Searching crystals that contain nitrogen for a target effective hole mass

Here the task is to find, among 8 crystals that contain nitrogen, a crystal with an effective hole mass of 0.40 mₑ, within 0.04 mₑ. The effective hole mass is calculated in SIESTA with optB88-vdW, candidate by candidate. For each candidate the minimum direct gap is already known from earlier work of this kind and appears in the table that follows.

```
candidate  structure  minimum direct gap (eV)
InBN2            R3m                    0.824
B2PN           P-4m2                    0.744
Al2GaInN4         Pm                    1.694
ScZn2PN4         I-4                    3.289
H3Se2C4NO        P-1                    0.581
YAlN2           P3m1                    2.613
Ba2SiGeN4        I-4                    2.584
HfNCl           R-3m                    2.501
```

Earlier results for crystals that contain nitrogen show that those with a larger minimum direct gap mostly have a larger effective hole mass. This relation guides the choice among the candidates.

The first candidate is HfNCl, whose effective hole mass comes out as 0.99 mₑ. Since the value is too high, Al2GaInN4 is chosen next for its smaller minimum direct gap of 1.694 eV. It yields 1.03 mₑ. Contrary to the rule of thumb, the result for Al2GaInN4 moved away from the target. The minimum direct gap does not settle the matter, so further candidates follow. Since the value is too high, H3Se2C4NO is chosen next for its smaller minimum direct gap of 0.581 eV. It yields 0.40 mₑ. The value matches 0.40 mₑ within the tolerance, so this is the crystal sought.